The aim is to find the strain along [010] under uniaxial stress at which the transverse strain of FeNiB2 (Amm2) comes to −0.324 %, within 0.060 %. Calculations with PBEsol in the unnamed code are used for this. The available settings are limited to -2, -1, +1 and +2 %, and no runs can be made at other values.

At −1 %, the first calculation yields 0.304 %.

As a crystal that is stretched in one direction usually shrinks across it, and the present result is too high, the setting +1 % lies on the appropriate side. Its run gives −0.296 %. This is within the tolerance, and the search ends here.